### Searching crystals of space group P6_222 for a target band gap

Which of these 9 crystals of space group P6_222 reaches a band gap of 6.16 eV, to within 0.10 eV? To find out, we run r2SCAN calculations in GPAW, one crystal after another. The geometries going into these calculations come from a prior relaxation with PBE. Each candidate's mean atomic mass is available from the outset and is listed below.

| candidate | mean atomic mass (u) |
|---|---|
| GeO2 | 35 |
| LaPt2B | 135 |
| NbGe2 | 79 |
| MoSi2 | 51 |
| SnO2 | 50 |
| NbSi2 | 50 |
| CrSi2 | 36 |
| TaSi2 | 79 |
| SiO2 | 20 |

For crystals of space group P6_222, earlier calculations suggest that as mean atomic mass rises, band gap tends to fall. The choice of the next candidate follows this trend. For MoSi2, the first candidate, we get 0.16 eV. Since we fell short, the next choice is SiO2, with a lower mean atomic mass of 20 u. Its result is 6.21 eV. Since the value is within the tolerance, this is the crystal the search was meant to find.